Task: find the biaxial strain in the (0001) plane that gave NbN (NiAs type) a Fermi velocity of 4.70 ×10⁵ m/s, to within 0.02 ×10⁵ m/s. The calculations were done with PBE in CP2K. Calculations were limited to the settings -2, -1, 0, +1 and +2 %.

The search started with a run at 0 %, which gave 4.57 ×10⁵ m/s. Too low, but one run alone did not reveal which way to move. A run at +1 % followed and gave 4.65 ×10⁵ m/s. A straight line through the last two runs reached the target at about +1.6 %. The nearest available setting was +2 %, which gave 4.69 ×10⁵ m/s. The result was close enough to 4.70 ×10⁵ m/s, within the tolerance, and the search stopped here.